This part of the data set asks at which share of Pd replaced by Pt the Young's modulus of ScPdSb (half-Heusler) reaches 112.56 GPa, within 2.00 GPa. The answer comes from calculations with MACE-MPA-0 in MACE 0.3.16. Calculations exist at 0, 25, 50, 75 and 100 %. Settings in between were not run.

The first setting tried is 100 %, and the result is 130.91 GPa. The search started at one end of the available settings. That first value is too high, so the remaining candidates all lie on one side, and 50 % comes next. Its result is 113.83 GPa. That lies close enough to the target of 112.56 GPa, so no further runs are needed.